Screening crystals of space group P2_13 for density of states near the Fermi level

The target is a density of states near the Fermi level of 0.19 states/eV per atom, within 0.02 states/eV per atom, among 10 crystals of space group P2_13. Each candidate is calculated in turn with r2SCAN, using the unnamed plane-wave code.

Below, the mean nearest-neighbour distance of each candidate is given as found in earlier calculations.

```
candidate  mean nearest-neighbour distance (Å)
AlPd                                      2.56
NiSi                                      2.33
GaPt                                      2.60
CrSi                                      2.28
AlPt                                      2.60
NbGe                                      2.60
VGe                                       2.45
TaGe                                      2.59
MoGe                                      2.49
WGe                                       2.49
```

Among crystals of space group P2_13, a larger mean nearest-neighbour distance has mostly gone with a lower density of states near the Fermi level in earlier results, and the search uses this to choose.

The search opens with WGe, whose density of states near the Fermi level comes out as 0.58 states/eV per atom. Since the result exceeds the target, GaPt follows, its mean nearest-neighbour distance being larger at 2.60 Å. The result is 0.20 states/eV per atom. The search ends here, since this crystal meets the target of 0.19 states/eV per atom.